The biaxial strain in the plane normal to [111] at which AlRu (CsCl type) reaches a target pressure

At which biaxial strain in the plane normal to [111] does the pressure of AlRu (CsCl type) reach -1.3 GPa, within 0.5 GPa? This is answered by calculations with PBEsol in the unnamed code. The possible settings for a run are limited to -2.5, -1.67, -1.25, -0.83, -0.42, +0.42, +0.83, +2.08 and +2.5 %, so the answer has to be found among these values.

We begin at -2.5 %, which yields 8.0 GPa. Because stretching a crystal lowers the pressure in it, a result that is too high tells us which side to search next. The protocol takes -1.67 % and obtains 5.2 GPa. Assuming a straight-line dependence through the last two runs, the target would be met at about +0.26 %. At +0.42 %, the nearest available setting, the result is -1.2 GPa. The result lies close enough to the target of -1.3 GPa, and the search stops after three runs.